# Selecting, from crystals of four elements, a crystal of given bulk modulus

The question considered here is which of 10 crystals of four elements reaches a bulk modulus of 54.85 GPa to within 4.00 GPa. Calculations in the unnamed plane-wave code with PBE address it, candidate by candidate. Previous calculations have established the mean nearest-neighbour distance of each candidate. The table below presents these values.

| candidate | mean nearest-neighbour distance (Å) |
|---|---|
| GdCdHgPt (F-43m) | 3.0491 |
| Hf2Ge2PI (P4mm) | 2.7380 |
| Be2AlGa3O8 (Pm) | 1.7385 |
| Cd4Te2SeS (P2/m) | 2.8860 |
| ScZn4InO7 (P6_3/mmc) | 2.0078 |
| Cd3Hg3Se5S (P3m1) | 2.6684 |
| BaSrCd4Sb4 (P2/m) | 3.0248 |
| AlGaWO6 (P-42_1m) | 1.9157 |
| ZnSnPF (P4/mmm) | 2.3806 |
| ZnCdGeO4 (Pmma) | 1.9747 |

Earlier results for crystals of four elements show that those with a larger mean nearest-neighbour distance mostly have a lower bulk modulus. This tendency guides the choice of candidates here.

Starting with ZnCdGeO4, the calculated bulk modulus is 140.86 GPa. To lower the result, a candidate with a larger mean nearest-neighbour distance is selected, namely Hf2Ge2PI (2.7380 Å). It yields 56.67 GPa. The deviation from the target lies within the tolerance. This crystal is accordingly the one sought, found after two runs.